## On the volume per atom at which BeTe (zinc blende) attains a set band gap

At which volume per atom does the band gap of BeTe (zinc blende) come to 2.00 eV, within 0.01 eV? Calculations with RPBE, run in VASP 6.6.1, are used to answer this. Runs are restricted to the settings 20.829, 21.254, 21.679 and 22.7 Å³.

At 22.7 Å³, the first result is 2.11 eV. The result from the first run, made at one end of the settings, is too high. The search is thus confined to one side, and 21.679 Å³ follows. The value obtained is 1.99 eV. This is within the tolerance of the target, and the search ends. By interpolation, the exact target of 2.00 eV corresponds to about 21.764 Å³.